The task is to find a crystal with a band gap of 0.36 eV among 13 crystals that contain zinc. A result within 0.07 eV counts. We run PW91 in GPAW 26.7.0, one candidate at a time. Keep in mind where the structures come from. They were relaxed earlier with PBEsol. The table below lists the mean atomic mass of each candidate. These values are already known.

```
candidate             mean atomic mass (u)
LaZn2 (P6/mmm)                       89.89
MgZn2Ag (Heusler)                    65.73
MgZnHgS3 (P3m1)                      64.41
Zn6Te2SeS3 (P3m1)                    68.55
Zn2HgTe2Se (P3m1)                   110.92
MgZn3O4 (Amm2)                       35.56
Sr2ZnN2 (I4/mmm)                     53.73
Mg2ZnO3 (C2/m)                       27.00
NbZn2Fe (P4/mmm)                     69.88
Zn3CdTeSe3 (Cm)                      84.13
MgZn3O4 (P3m1)                       35.56
ZnCdSeS (I2_12_12_1)                 72.21
Zn3Al2GaIn3O12 (Cm)                  40.77
```

Here a rule from crystals that contain zinc helps. As the mean atomic mass goes up, the band gap mostly goes down in these crystals. We choose accordingly. First up: Sr2ZnN2. We get a band gap of 0.86 eV. Too high, so the next pick has a higher mean atomic mass. That is Zn6Te2SeS3, at 68.55 u, and it comes out at 0.40 eV. That does it. Zn6Te2SeS3 gives 0.40 eV and meets the target of 0.36 eV, after two runs.